Among 8 crystals of space group Ibam, one with a density of 4.901 g/cm³, within 0.060 g/cm³, was to be found. Candidates were calculated one at a time with LDA in CP2K.

The candidates are listed below together with their mean atomic mass, known from before.

| candidate | mean atomic mass (u) |
|---|---|
| Na2CaSe2 | 49 |
| SiS2 | 31 |
| Na2ZnSe2 | 54 |
| SiSe2 | 62 |
| Na2CdSe2 | 63 |
| ZnSiO3 | 28 |
| Na2MgSe2 | 46 |
| GeTe | 100 |

For crystals of space group Ibam, a higher mean atomic mass has been found in earlier results to go mostly with a higher density. The choice was guided by this. First, Na2CdSe2 was calculated, with a result of 4.324 g/cm³. To bring the result up, GeTe was taken next, as its mean atomic mass of 100 u is higher. It gave 4.900 g/cm³. The target of 4.901 g/cm³ is met within the tolerance, so this crystal is the one that was sought.